The task is to find the share of Si replaced by Ge that brings the volume per atom of SiPbC2 (P-4m2) to 14.622 Å³ within 0.060 Å³. To this end, calculations were performed with PET-OMat-S in UPET. Calculations can be carried out only at the following settings: 0, 25, 50, 75 and 100 %.

The initial run was made at 25 % and produced 14.375 Å³. As the value is too low and the direction of the dependence is not yet known, a second run followed at 0 %, with the result 14.093 Å³. A straight line through the last two runs reaches the target at about 47 %. The nearest available setting is 50 %, which gave 14.659 Å³. The search is therefore complete, having required three runs in total.